### Selecting among films with (111) faces by work function

The question is which of 11 films with (111) faces has a work function of 4.17 eV, within 0.07 eV. The work function is calculated with r2SCAN in the unnamed plane-wave code, one candidate at a time. Earlier calculations give the mean nearest-neighbour distance of each candidate, listed in the table below.

| candidate | crystal structure | film | mean nearest-neighbour distance (Å) |
|---|---|---|---|
| Al2Au(111) | antifluorite | 10.4 Å | 2.5659 |
| TiGa3(111) | Cu3Au type | 9.1 Å | 2.7042 |
| In3Sn(111) | – | 9 Å, Sn at the surface | 3.0541 |
| Pd(111) | fcc | 11.4 Å | 2.7595 |
| VPt3(111) | Cu3Au type | 11.3 Å | 2.6762 |
| La3In(111) | Cu3Au type | 5.9 Å | 3.3254 |
| LiAl3(111) | Cu3Au type | 14.0 Å | 2.7879 |
| Ag2Mo9(111) | – | 10 Å, Ag at the surface | 2.6440 |
| GdPt3(111) | Cu3Au type | 9.4 Å | 2.8547 |
| LaPd3(111) | Cu3Au type | 7.3 Å | 2.8962 |
| CeAl3(111) | Cu3Au type | 19.9 Å | 2.9638 |

For films with (111) faces, earlier results link a larger mean nearest-neighbour distance with a smaller work function in most cases, which indicates where to look next.

First, VPt3(111) is calculated, giving a work function of 5.14 eV. The next candidate, CeAl3(111), has a larger mean nearest-neighbour distance of 2.9638 Å, chosen because the last result was too high. Its result is 3.38 eV. Joining the last two points by a straight line gives about 2.8347 Å as the mean nearest-neighbour distance for the target. Among those left, GdPt3(111) at 2.8547 Å is nearest, with a result of 4.21 eV. With this result the crystal sought is found, and no further candidates are examined.